The strain along [1-100] under uniaxial stress that brings Al4NiPt3 (R3) to a chosen density

Which strain along [1-100] under uniaxial stress puts the density of Al4NiPt3 (R3) at 11.270 g/cm³, allowing 0.006 g/cm³ either way? Runs with PBEsol in VASP provide the answer. The calculations could be run only at -1, 0, +1 and +2 %.

At 0 %, the first calculation yields 11.230 g/cm³.

A known effect guides the next step: stretching a crystal usually lowers its density. The value so far is too low. So the search moves to −1 %. That run gives 11.269 g/cm³.

This result is close enough to the target of 11.270 g/cm³. The search is over after two runs.